# Steering ZrN (rock salt) towards a target change in volume per atom through the pressure

Calculations with PBEsol, run in VASP, are used to find the pressure that brings the change in volume per atom of ZrN (rock salt) to -0.77 %, allowing 0.10 % either way. Any answer has to come from a short list, since runs are available at 2, 4, 6 and 8 GPa and nowhere in between.

The opening run is made at 8 GPa and returns -2.77 %. The search began at an extreme setting, and the result came out too low. That leaves settings on one side only. Trying 4 GPa next gives -1.43 %. If the last two results are joined by a straight line, the target lies at about 2.0 GPa. The nearest setting available, 2 GPa, gives -0.73 %. The result is within the tolerance, so the search finishes after three runs.

The table that follows brings together every run mentioned so far, in the order in which it was made.

```
pressure (GPa)  change in volume (%)
8                              -2.77
4                              -1.43
2                              -0.73
```